Finding the biaxial strain in the (010) plane at which Si (C2/m) reaches a target mean nearest-neighbour distance

At which biaxial strain in the (010) plane does the mean nearest-neighbour distance of Si (C2/m) reach 2.368 Å, within 0.002 Å? Calculations with HSE06 in the unnamed plane-wave code should answer this. Only a fixed set of settings can be run here: 0, +1.2, +2.4 and +3.6 %.

The search begins at +3.6 %, with a result of 2.377 Å. We are too high at the moment. Since stretching a crystal usually moves its atoms apart, +1.2 % is the sensible next step. It comes out at 2.353 Å.

A linear estimate from the last two points puts the target near +2.7 %. We run the closest available setting, +2.4 %, and get 2.367 Å. Good enough. The search is finished.